**Finding the biaxial strain in the (0001) plane that gives Mg2SiGeO6 (R3) the wanted volume per atom**

We looked for the biaxial strain in the (0001) plane at which the volume per atom of Mg2SiGeO6 (R3) comes to 9.59 Å³, give or take 0.02 Å³. All runs were done with rigid-ion Morse in LAMMPS. The available runs cover -3.6, -2.4, -1.2 and 0 %, and nothing in between or beyond.

We start at −2.4 %, which gives 9.25 Å³. So far the result is too low. We know that stretching a crystal usually gives it more volume, so the search moves to −1.2 %. That run gives 9.41 Å³.

From the last two runs, a linear estimate gives roughly +0.1 %. The next run is at 0 %, the nearest available, and gives 9.58 Å³. This is close enough to the target of 9.59 Å³, and the search ends after three runs.